At which share of Mg replaced by Zn does the volume per atom of MgI2 (CdI2 type) attain 32.6 Å³, within a tolerance of 0.1 Å³? This question is addressed by PET-MAD-S 1.6+D3(BJ) calculations in UPET. The available runs are restricted to settings of 0, 25, 50, 75 and 100 %.

A first calculation is made at 25 %, giving 33.2 Å³.

The result exceeds the target. As the direction of the dependence is not yet known, a further run at 75 % is performed, yielding 32.0 Å³.

A linear estimate based on the last two runs places the target near 50 %. The closest available setting is 50 %, which yields 32.6 Å³.

With this result inside the tolerance, the search is complete after three runs in total.